Identifying a crystal of suitable elastic constant C11 among crystals of space group P4/mmm that contain oxygen

The task is to identify which of 9 crystals of space group P4/mmm that contain oxygen reaches an elastic constant C11 of 248.3 GPa within 6.0 GPa. Calculations with PBEsol in the unnamed code treat one candidate at a time.

The mean nearest-neighbour distance of the candidates, as obtained in earlier calculations, is summarised in the following table.

| candidate | mean nearest-neighbour distance (Å) |
|---|---|
| Ba2ZrTiO6 | 2.173 |
| Ti2GePbO6 | 2.086 |
| SrAgO2 | 2.230 |
| NaLaZr2O6 | 2.207 |
| Ba3Hf2SnO9 | 2.238 |
| Ba2NbBiO6 | 2.243 |
| Ba2MnFeO6 | 2.100 |
| InSb2BrO4 | 2.319 |
| Ca6SiGeO2 | 2.524 |

For crystals of space group P4/mmm that contain oxygen, earlier results indicate that the mean nearest-neighbour distance and the elastic constant C11 mostly move in opposite directions: a larger mean nearest-neighbour distance tends to accompany a smaller value of elastic constant C11. The choice of candidates follows this.

For Ba2MnFeO6, the first candidate, the calculation gives 263.1 GPa.

The result lies above the target. The search therefore moves to Ba2ZrTiO6, whose mean nearest-neighbour distance is larger at 2.173 Å, and obtains 319.4 GPa.

With Ba2ZrTiO6, the result moved away from the target. The mean nearest-neighbour distance is therefore not all that counts, and further candidates are needed. To bring the value down, the next candidate is InSb2BrO4, with a larger mean nearest-neighbour distance of 2.319 Å. Its result is 179.5 GPa.

A straight line through the last two results places the target at a mean nearest-neighbour distance of about 2.247 Å. Of the remaining candidates, Ba2NbBiO6 comes closest with 2.243 Å, and it gives 251.7 GPa.

This is the crystal that was looked for, and the search ends.